**Log: density of HfNiSiGe (Pm) as a function of biaxial strain in the (001) plane**

Question for this entry: at which biaxial strain in the (001) plane does the density of HfNiSiGe (Pm) come to 8.758 g/cm³ (within 0.020 g/cm³)? I answer it with PBE runs in VASP 6.6.1. I can only run the calculations at -2.4, -1.2, 0, +1.2 and +2.4 %.

I started at -2.4 % and got 9.092 g/cm³. So far the result is too high. I know that stretching a crystal usually lowers its density, so the next setting to try was -1.2 %. It gave 8.974 g/cm³.

By a straight line through the last two results, the target lies at about +1.0 %. I ran the nearest setting, +1.2 %, and got 8.751 g/cm³. Close enough to 8.758 g/cm³. Search done.